Finding the pressure at which Sc6InN7 (R-3m) reaches a set lattice parameter a

For Sc6InN7 (R-3m) I look for the pressure that brings the lattice parameter a to 3.1601 Å, give or take 0.0010 Å, using PET-MAD-S 1.6 in UPET. My calculations are restricted to 0, 2, 4 and 6 GPa, so the answer has to come from those runs.

Starting point: 0 GPa, giving 3.1891 Å. The last result is too high, and pressure usually shortens the lattice parameters. I therefore chose 2 GPa as the next setting. Result: 3.1788 Å. A straight line through the last two runs reaches the target at about 5.6 GPa. The nearest available setting is 6 GPa, which gives 3.1596 Å. The result matches the target of 3.1601 Å closely enough, so I end the search.